The task is to find, among 12 crystals that contain calcium, a crystal with an entropy at 298 K of 30 J/(K·mol of atoms), give or take 1 J/(K·mol of atoms). Calculations with PET-OMAD-S, carried out in UPET, are made for one candidate after another. The volume per atom of every candidate is already known from earlier calculations, as the following table shows.

```json
[
  {"candidate": "Sr3CaO4 (Pm-3m)", "volume per atom (Å³)": 16.1},
  {"candidate": "Ca4TeSe3 (Pm-3m)", "volume per atom (Å³)": 26.8},
  {"candidate": "CaMg2Sb2 (P-3m1)", "volume per atom (Å³)": 27.7},
  {"candidate": "CaSe (P6_3/mmc)", "volume per atom (Å³)": 31.0},
  {"candidate": "CaSi2 (CdI2 type)", "volume per atom (Å³)": 20.7},
  {"candidate": "CaPbS2 (P4/mmm)", "volume per atom (Å³)": 24.2},
  {"candidate": "CaZnC2O6 (R-3)", "volume per atom (Å³)": 10.7},
  {"candidate": "CaScGeH (P-6m2)", "volume per atom (Å³)": 18.7},
  {"candidate": "CaWO4 (I4_1/a)", "volume per atom (Å³)": 12.8},
  {"candidate": "CaMoS4 (I4_1/a)", "volume per atom (Å³)": 22.9},
  {"candidate": "CaPb3Se4 (Pm-3m)", "volume per atom (Å³)": 27.8},
  {"candidate": "CaNi2As2 (I4/mmm)", "volume per atom (Å³)": 16.1}
]
```

Earlier results for crystals that contain calcium show that those with a larger volume per atom mostly have a higher entropy at 298 K as well. This trend guides the choice of which candidate to try next. Our first calculation is for CaPbS2, and it returns an entropy at 298 K of 37 J/(K·mol of atoms). That result is too high, so a crystal with a smaller volume per atom comes next: CaScGeH, whose volume per atom is 18.7 Å³. It gives 27 J/(K·mol of atoms). If the last two results are joined by a straight line, the target falls at a volume per atom of about 20.3 Å³. The nearest candidate still available is CaSi2, at 20.7 Å³, with a result of 28 J/(K·mol of atoms). From the last two points, a straight line reaches the target at a volume per atom of about 24.7 Å³. We therefore calculate CaMoS4, whose volume per atom of 22.9 Å³ is closest, and obtain 33 J/(K·mol of atoms). The results gathered so far, read alongside the rule that steered the search, point to a volume per atom somewhere between 20.7 Å³ and 22.9 Å³ for the crystal we are looking for. None of the remaining candidates lies in that range, so the search stops here. Of all the crystals computed, CaSi2 came nearest, at 28 J/(K·mol of atoms).